The aim is to find the pressure at which the volume per atom of HfSnPb2O6 (I4mm) reaches 13.941 Å³, within 0.030 Å³. Calculations with SevenNet-0 in SevenNet 0.13.0 answer this. Runs could be carried out at 0, 2, 4 and 6 GPa and at no other setting.

The search begins at 0 GPa, which gives 14.327 Å³. It is known that pressure lowers the volume per atom. With the current value too high, this fixes the side on which the next setting lies. The run at 2 GPa gave 14.123 Å³.

The last two runs suggest, by a linear estimate, a setting of about 3.8 GPa. The closest available one is 4 GPa. It gives 13.935 Å³. This value is within the tolerance. The search ends after three runs.